We look for the share of Y replaced by Lu that gives YBiO3 (P3m1) a density of 8.2 g/cm³, within 0.2 g/cm³, using SevenNet-0 calculations in SevenNet. You may choose from 0, 33.3, 66.7 and 100 %, and no other settings are possible.

At 0 %, the first run gives 7.7 g/cm³. Since the starting setting was an extreme one and its result came out too low, the search can only move in one direction. Trying 66.7 % gives 9.3 g/cm³. From a linear estimate based on the last two runs, the target lies near 21 %. The closest setting we can use is 33.3 %, giving 8.5 g/cm³. In the end, neither 0 % nor 33.3 % gives a result within the tolerance, although 8.2 g/cm³ lies between their results and the two settings are neighbours. The closer one is 33.3 %, at 8.5 g/cm³. A straight line through both results hits the target near 21 %.